Finding among crystals of space group P6/mmm that contain boron a crystal with a given density

The target is a density of 3.160 g/cm³, within 0.090 g/cm³, and the candidates are 11 crystals of space group P6/mmm that contain boron. Calculations with PBE in VASP are run for one candidate after another. The following table gives the mean atomic mass of every candidate, which is known in advance.

```
candidate  mean atomic mass (u)
HfB4                       44.3
PbB10                      28.7
HfSi2B2                    51.3
Li3AgB5                    20.3
AlB2As3                    45.6
Si3B4                      18.2
LuRu3B2                    83.3
PtB10                      27.6
TaSi5B2                    42.9
Al4B3P                     21.4
B2Br                       33.8
```

In earlier results for crystals of space group P6/mmm that contain boron, the density mostly rises with the mean atomic mass, so that a higher mean atomic mass goes with a higher density. The candidates are chosen accordingly. The first crystal to be calculated is HfSi2B2, and the result is 4.176 g/cm³. Because the value is too high, the search turns to TaSi5B2, which has a lower mean atomic mass (42.9 u). The calculation gives 3.805 g/cm³. By a straight line through the two latest results, the target lies near a mean atomic mass of 28.3 u. So next is PbB10, at 28.7 u: 4.991 g/cm³. The calculation for PbB10 did not follow the rule of thumb and moved away from the target. This means the mean atomic mass does not account for everything, and further candidates are tried. To bring the value down, the next candidate should have a lower mean atomic mass. The choice is Si3B4, at 18.2 u, which gives 2.837 g/cm³. From the last two points, a straight line predicts a mean atomic mass of roughly 19.8 u. The nearest remaining crystal is Li3AgB5, with 20.3 u. It yields 3.208 g/cm³. That meets the target of 3.160 g/cm³ within the tolerance, and the search stops after five runs.